## Which of the crystals that contain gallium has the wanted effective hole mass

Among 13 crystals that contain gallium, we look for an effective hole mass of 1.72 mₑ, within 0.04 mₑ. Calculations with PBEsol in Quantum ESPRESSO handle one candidate at a time. For each candidate, the minimum direct gap comes from earlier calculations. They are listed below.

```
candidate    structure  minimum direct gap (eV)
Sc2GaInO6        P-6m2                      2.6
AlGaAg2S4          I-4                      1.4
LiGaO2        P4_12_12                      3.3
Ga5InAs3P3          Cm                      0.6
Al4Ga2As3P3         Pm                      1.3
Al3GaB2P6         P31m                      1.3
Al5Ga3N8            Cm                      3.2
Al3Ga2BN6           Cm                      3.1
GaB3P2N2          P3m1                      0.6
YSc2GaN4        I4/mmm                      0.4
YScGa2O6        P2_1/c                      2.3
ZnGaTlO4           R3m                      0.4
AlGa5P6           C222                      1.5
```

In earlier results for crystals that contain gallium, those with a larger minimum direct gap mostly had a larger effective hole mass. This rule shapes which candidate comes next.

The first candidate is Sc2GaInO6. Its effective hole mass comes out at 1.19 mₑ. That is too low, so the next candidate should have a larger minimum direct gap. The choice is LiGaO2, whose minimum direct gap is 3.3 eV. It gives 1.71 mₑ. That makes this crystal the answer. It took two runs to find it.